Determination of the biaxial strain in the (001) plane that gives LaScO3 (Pnma) the required strain normal to the plane

At which biaxial strain in the (001) plane does LaScO3 (Pnma) attain a strain normal to the plane of -1.75 %, within a tolerance of 0.20 %? Calculations with PBEsol in VASP 6.6.1 are used to answer this. The set of admissible settings is restricted to -2, -1, +1 and +2 %.

A first calculation is carried out at -1 %. It gives 0.84 %. The present value is too high. As a crystal that is stretched in a plane usually gets thinner across it, the appropriate next setting is +2 %. The calculation at this setting gives -1.70 %. The result matches the target within the tolerance, and the workflow stops after two runs.